r2SCAN calculations in VASP 6.6.1 are used to find the biaxial strain in the (100) plane at which the volume per atom of Sr2CuWO6 (I4/m) equals 12.259 Å³ to within 0.020 Å³. Runs are available at -1.5, -0.75, 0, +0.75 and +1.5 % and at no other settings.

At 0 %, the starting point, the calculation yields 12.491 Å³. The value obtained so far is too high. Since stretching a crystal usually gives it more volume, the next run uses -0.75 %, which gives 12.374 Å³. The linear estimate from the last two runs is about -1.49 %. The nearest setting we can use is -1.5 %, and it gives 12.260 Å³. With this result inside the tolerance, we stop after three runs.